### Finding the biaxial strain in the (001) plane at which ScSn2BiO6 (Imm2) reaches a target mean nearest-neighbour distance

The aim is to find the biaxial strain in the (001) plane at which the mean nearest-neighbour distance of ScSn2BiO6 (Imm2) equals 2.091 Å to within 0.001 Å. I use PBE calculations carried out with VASP. I could only run calculations at -4.5, -3, -1.5 and 0 %, so the answer is restricted to these settings.

A first calculation at −1.5 % results in 2.079 Å.

At this point my result was too low. It is known that stretching a crystal usually moves its atoms apart, so the next setting I chose was 0 %, and it yielded 2.091 Å.

The run at 0 % gives 2.091 Å and thus meets the target. In total, I needed two runs.